# Screening crystals that contain selenium for a target Young's modulus

This page tracks a search through 11 crystals that contain selenium for a Young's modulus of 50.90 GPa within 2.00 GPa, with each candidate calculated separately in the unnamed plane-wave code at the r2SCAN+D3(BJ)-ATM level. For each candidate, the mean nearest-neighbour distance is known from earlier work, and the table below summarises it.

| candidate | structure | mean nearest-neighbour distance (Å) |
|---|---|---|
| WSeS | P-6m2 | 2.4689 |
| ZnCdSe2 | P-4m2 | 2.5046 |
| RuSe2 | P6_3/mmc | 2.4882 |
| Zn2SeS | P-4m2 | 2.3642 |
| BaLi2GeSe4 | I-42m | 2.5421 |
| MoTeSe | R3m | 2.5986 |
| MoSeS | P-6m2 | 2.4654 |
| BaAg2GeSe4 | I222 | 2.5465 |
| InSe | P-6m2 | 2.6452 |
| WMoSe2S2 | P-6m2 | 2.4662 |
| MgCdSeS | P3m1 | 2.5220 |

Since earlier results for crystals that contain selenium show that those with a larger mean nearest-neighbour distance mostly have a lower Young's modulus, we let the mean nearest-neighbour distance guide which candidate comes next. The search begins with ZnCdSe2, at 55.97 GPa. Because the result is too high, we choose BaLi2GeSe4 next, whose mean nearest-neighbour distance of 2.5421 Å is larger. Its value is 51.14 GPa. This crystal therefore fulfils the search, which ends after two runs.